The question is which of 9 crystals of space group I4/mmm that contain nitrogen has an elastic constant C33 of 406.6 GPa, within 3.0 GPa. The elastic constant C33 is calculated with PBEsol in VASP 6.6.1, one candidate at a time.

The following table collects the formation energy of each candidate from earlier calculations.

```
candidate,formation energy (eV/atom)
Hf4CN2,-1.46
YSc2InN4,-1.40
YSc2AlN4,-1.69
YSc2GaN4,-1.45
Sc4InN5,-1.62
Li2GeN2,-0.18
YSc2N3,-1.96
Sc2AlN3,-1.74
Y2AlN3,-1.45
```

Earlier results for crystals of space group I4/mmm that contain nitrogen show that those with a higher formation energy mostly have a lower elastic constant C33, and this guides the choice of candidates.

1. First, YSc2InN4 is calculated, giving an elastic constant C33 of 339.8 GPa.
2. This is too low, so a crystal with a lower formation energy is next: Sc2AlN3, with −1.74 eV/atom. It gives 408.0 GPa.

With this result the crystal sought is found, and no further candidates are examined.